It was to be found at which share of In replaced by Y the formation energy of In2O3 (Pbcn) comes to −2.25 eV/atom, within 0.10 eV/atom. For this, calculations were run with r2SCAN in the unnamed plane-wave code. The answer has to be looked for among 0, 25, 62.5, 75 and 100 %, since runs are possible at these settings only.

The first run, at 75 %, gave −3.31 eV/atom. Too low a value was obtained, and one run does not show which way to go. A second run at 62.5 % gave −3.07 eV/atom. A linear estimate from the last two runs puts the target at about 20 %, so the nearest setting available, 25 %, was used next. It gave −2.31 eV/atom. This agrees with the target of −2.25 eV/atom within the tolerance. In total, three runs were made.